This page records a search among 12 crystals that contain oxygen for a minimum direct gap of 7.15 eV (tolerance 0.20 eV). Calculations were done one by one with HSE06 in VASP 6.6.1. Before these calculations, the structures had been relaxed with PBEsol. Known mean atomic mass of the candidates:

```
candidate,structure,mean atomic mass (u)
Ba2LaAsO6,Fm-3m,58
Li7BiO6,R3,25
Ba3HfAl2O8,Cm,55
Al2O3,R-3,20
ZrHfO4,I4_1/a,56
SiO2,P6_3/mmc,20
ZrHfSi2O8,I-4,38
Ce2TiO6,P-3m1,47
TiSiO4,P6_3mc,23
Li2O,antifluorite,10
Ca4SbAsO,I4mm,53
BaGeCO,P3m1,59
```

I chose the next candidate using a trend from earlier results for crystals that contain oxygen: where the mean atomic mass is higher, the minimum direct gap is mostly smaller.

First candidate: Ba2LaAsO6, with 5.63 eV.

To bring the value up I chose ZrHfSi2O8, with a lower mean atomic mass (38 u). It gives 6.38 eV.

Below the target, so I went to a lower mean atomic mass. Li7BiO6 (25 u) gives 3.75 eV.

Li7BiO6 broke the rule of thumb, moving away from the target, so mean atomic mass is only a rough guide. The search continued. Since the result is below the target, I picked Li2O, with a lower mean atomic mass of 10 u. Its result is 7.13 eV.

This crystal is the match, and the search is finished after four runs.